The question here is which strain along [010] under uniaxial stress sets the minimum direct gap of Al5GaP6 (Cm) to 1.921 eV, within 0.007 eV, and we answer it with r2SCAN calculations in the unnamed code. We use crystal structures that were relaxed beforehand with PBEsol. Calculations are possible at -2.4, -1.6, -0.8 and 0 % and at no intermediate or further settings.

We start at -0.8 % and obtain 2.036 eV. Since the result is too high and one run does not fix the direction, a second run follows at 0 %. It gives 2.071 eV. We reverse direction and run at -2.4 %, since the last step leads away from the target. This yields 1.925 eV. The result meets the target within the tolerance, and the search stops after three runs.